We screen 9 crystals that contain carbon for an isotopically pure lattice thermal conductivity at 300 K of 47.3 W/(m K), with a tolerance of 10.0 W/(m K). Each calculation uses PET-OMat-S in UPET 0.3.1 and treats a single candidate. The following table lists the transverse speed of sound of every candidate from earlier calculations.

```
candidate	structure	transverse speed of sound (km/s)
Al2CO	P-4m2	5.8
KAlC2O6	R-3	3.8
Al2CO	R-3m	6.0
SiC	wurtzite	7.7
CsAlC2O6	R-3	3.0
TiSiC2	R3m	4.4
Si3C5	P-43m	8.0
SiC3	P-4m2	8.6
SiC	P6_3mc	7.6
```

In earlier results for crystals that contain carbon, a higher transverse speed of sound usually accompanies a higher isotopically pure lattice thermal conductivity at 300 K. Candidates are chosen with this in mind.

1. We start with Si3C5, which gives 214.8 W/(m K).
2. The result is too high. We therefore pick a crystal with a lower transverse speed of sound: Al2CO (P-4m2), at 5.8 km/s. It gives 46.0 W/(m K).

The target, 47.3 W/(m K), is thus met by this crystal. In total the search took two runs.